### Pressure as a control parameter for the lattice parameter a of MgGeN2 (P3m1)

For MgGeN2 (P3m1), the pressure is sought at which the lattice parameter a comes to 3.1796 Å, with a tolerance of 0.0030 Å. Each run is a PBEsol calculation in GPAW. Calculations are available only at 0, 2, 4, 6 and 8 GPa.

At 0 GPa, the starting point, the value is 3.2131 Å. It is known that pressure usually shortens the lattice parameters. Given a result that is too high, the search continued with 2 GPa, which gave 3.1985 Å. A straight line through the previous two results crosses the target at about 4.6 GPa. Taking the nearest available setting, 4 GPa, yields 3.1848 Å. This moved toward the target without reaching it. Continuing in the same direction to 6 GPa gives 3.1719 Å. No available setting meets the tolerance. The results for 4 GPa and 6 GPa, which are neighbours, bracket the target of 3.1796 Å without reaching it. Of the two, 4 GPa comes closest at 3.1848 Å. Linear interpolation places the target at about 4.8 GPa.